At what biaxial strain in the (10-10) plane does the mean nearest-neighbour distance of TaCu3Te3Se (R3m) reach 2.4789 Å, within 0.0010 Å? To be settled by PBEsol calculations in GPAW 26.7.0. Possible settings for the runs: -2.4, -1.2, 0, +1.2 and +2.4 % only.

Run 1, at 0 %, gives 2.4912 Å. As the value is too high and stretching a crystal usually moves its atoms apart, the search moves to -1.2 %. This gives 2.4845 Å.

Drawing a straight line through the last two points puts the target near -2.2 %. The closest setting on offer is -2.4 %. Result: 2.4784 Å. That meets the target of 2.4789 Å within tolerance. No further runs needed.